Screening crystals that contain lutetium by minimum direct gap

Among 9 crystals that contain lutetium, we look for one with a minimum direct gap of 4.82 eV ± 0.10 eV. Candidates are calculated one by one with mBJ in VASP. The crystal structures were relaxed beforehand with r2SCAN.

For all candidates, the mean atomic mass is already available:

| candidate | structure | mean atomic mass (u) |
|---|---|---|
| La2Lu2N3F3 | Pm | 72.68 |
| LaLuAl2O6 | P2_1/c | 46.38 |
| LuAlO3 | Imma | 49.99 |
| LuYAl2O6 | P2_1/c | 41.38 |
| LuYSi2O7 | C2/c | 39.28 |
| LuTlSe2 | R-3m | 134.32 |
| LaLuO3 | P3m1 | 72.38 |
| La2LuAlO6 | R3 | 57.58 |
| LuYAl2O6 | I-42m | 41.38 |

In earlier results for crystals that contain lutetium, mean atomic masses and minimum direct gaps mostly move in opposite directions. A higher mean atomic mass thus suggests a smaller minimum direct gap.

The search starts with LaLuAl2O6, which gives 3.69 eV. Since the value is too low, the next candidate has a lower mean atomic mass: LuYSi2O7, with 39.28 u. Result: 7.12 eV. Too high, so next a crystal with a higher mean atomic mass: LuYAl2O6 (P2_1/c), at 41.38 u. It gives 4.78 eV. With this result the target 4.82 eV is met, and this crystal is the answer.